**Nb3Sb (Pm-3n): finding the right share of Nb replaced by Ta for a target density of states near the Fermi level**

This search looks for the share of Nb replaced by Ta that brings the density of states near the Fermi level of Nb3Sb (Pm-3n) to 0.432 states/eV per atom (tolerance 0.006 states/eV per atom). Calculations use r2SCAN in VASP 6.6.1. The available settings are limited to 0, 33.3, 66.7, 83.3 and 100 %, and the answer must be sought among these.

The first run, at 0 %, gives 0.537 states/eV per atom. Since the first run already used an extreme setting and its value was too high, the search can only move one way. 66.7 % is next and gives 0.449 states/eV per atom. Going by a linear estimate, about 80 %. The nearest setting is 83.3 %, giving 0.430 states/eV per atom. Close enough to 0.432 states/eV per atom, so we're done.